We want to know at what biaxial strain in the (001) plane the minimum direct gap of Li3Ag2F5 (Immm) comes to 1.21 eV, give or take 0.01 eV. To find out, we run PBEsol in the unnamed code. Calculations are limited to this set: -1.6, -0.8, 0, +0.8 and +1.6 %.

At 0 %, our first calculation gives 1.14 eV.
Too low so far. To see which way the value moves, we try +0.8 % and get 1.21 eV.
That falls within the tolerance, so the search is finished.